Density of Nb3AlPtMo3 (R3) as a function of strain along [0001] under uniaxial stress

Target: density of Nb3AlPtMo3 (R3) equal to 9.975 g/cm³ (tolerance 0.006 g/cm³). Varied: strain along [0001] under uniaxial stress. Method: PBE, SIESTA 5.4.2. No runs are provided outside the set -2, -1, 0, +1 and +2 %.

A first calculation at 0 % gives 9.917 g/cm³.

−1 % is chosen next. The value so far is too low, and stretching a crystal usually lowers its density. The run with −1 % gives 9.945 g/cm³.

The last two runs, joined by a straight line, give an estimate of −2.1 %. At −2 %, the nearest setting available, the result is 9.973 g/cm³.

This is within the tolerance, and the search ends.